Calculations with PBEsol in the unnamed code determine the strain along [100] under uniaxial stress at which the volume per atom of Ba2TiPbO6 (Amm2) comes to 14.35 Å³, within 0.01 Å³. Settings other than -4.5, -3, -1.5 and 0 % are not available.

A first run at 0 % yields 14.39 Å³.

So far the value is too high, and stretching a crystal usually gives it more volume. This points to -3 %, which gives 14.32 Å³.

The last two runs, joined by a straight line, reach the target at about -1.7 %. The run at -1.5 %, the nearest setting, yields 14.35 Å³.

The target 14.35 Å³ is met within the tolerance, which ends the search after three runs.